# Screening films that contain magnesium for a wanted ionisation energy

The question here is which of 9 films that contain magnesium has an ionisation energy of 5.37 eV, within 0.09 eV. We calculate the ionisation energy for one candidate at a time with rSCAN in VASP. These calculations start from structures that had already been relaxed with r2SCAN.

The table below lists the band gap for each candidate, as found in earlier calculations.

```
candidate        crystal structure    film  band gap (eV)
Mg3Se2S(11-20)                P3m1   4.1 Å           3.30
CaMg2Sb2(10-11)              P-3m1  17.7 Å           1.14
Mg5Te3Se2(100)                C2/m  18.3 Å           1.62
Mg2Ge(110)            antifluorite  11.2 Å           0.41
MgO(001)                 rock salt  10.5 Å           4.27
MgHf2O5(001)                  Cmcm  15.5 Å           4.17
MgSnAs2(110)                 I-42d  10.8 Å           1.05
MgSe(110)              zinc blende   8.4 Å           3.35
Mg2Si(311)            antifluorite  22.9 Å           0.19
```

Earlier results for films that contain magnesium show that those with a larger band gap mostly have a higher ionisation energy. We use that to pick the next candidate.

We start with MgO(001), which gives 5.54 eV. That is too high. The next candidate, MgSe(110), has a smaller band gap (3.35 eV) and gives 6.57 eV. For MgSe(110), the value went the wrong way despite the rule of thumb. Clearly the band gap does not tell the whole story, but we keep going. To bring the value down, we choose a crystal with a smaller band gap, namely MgSnAs2(110) (1.05 eV). The result is 5.46 eV. This crystal meets the target of 5.37 eV within the tolerance, and the search ends.